For InFe3Ir4 (Pmmm), the maximum atomic spin moment should come to 3.184 μB, within 0.020 μB. Calculations with r2SCAN in the unnamed plane-wave code determine the share of Ir replaced by Co needed. The geometries come from an earlier relaxation with PBEsol. Calculations are available only at the following settings: 0, 25, 50, 75 and 100 %.

The first run, at 25 %, gives 3.341 μB.

This is too high, and one run does not show which way to go. A second run at 0 % gives 3.397 μB.

Drawing a straight line through the last two results puts the target near 95 %. At the nearest setting, 100 %, the result is 3.076 μB.

A straight line through the last two runs reaches the target at about 66 %. The nearest available setting is 75 %, which gives 3.172 μB.

The search is complete, since the result now meets the target of 3.184 μB within the tolerance. It used four runs.